Which of 12 crystals that contain selenium reaches a minimum direct gap of 1.79 eV, within 0.05 eV? Each candidate is calculated in turn with HSE06 in VASP. The geometries come from an earlier relaxation with rev-vdW-DF2.

For all candidates, the mean atomic mass is known in advance:

| candidate | mean atomic mass (u) |
|---|---|
| YGe2SbSe5 (P3m1) | 83 |
| MoSe2 (P6_3/mmc) | 85 |
| PbSe (Cmcm) | 143 |
| Ge2TeSe (P2_1/m) | 88 |
| Sn4TeSe2S (Pm) | 99 |
| W3MoTe3Se5 (P3m1) | 119 |
| Sn5Se6S4 (P-3m1) | 80 |
| GeSb2Te3Se (Pm) | 111 |
| Mo4Te6SeS (P3m1) | 105 |
| W3MoSe8 (Pmm2) | 107 |
| SiSe2 (CdI2 type) | 62 |
| AlSiSe (R-3m) | 45 |

Earlier results for crystals that contain selenium show that those with a higher mean atomic mass mostly have a smaller minimum direct gap. The choice of candidate follows this rule.

For GeSb2Te3Se, the first candidate, the minimum direct gap comes out as 0.58 eV. Since the result is too low, SiSe2 is taken next, with its lower mean atomic mass of 62 u. It gives 1.81 eV. With this value inside the tolerance, the search is complete after two runs.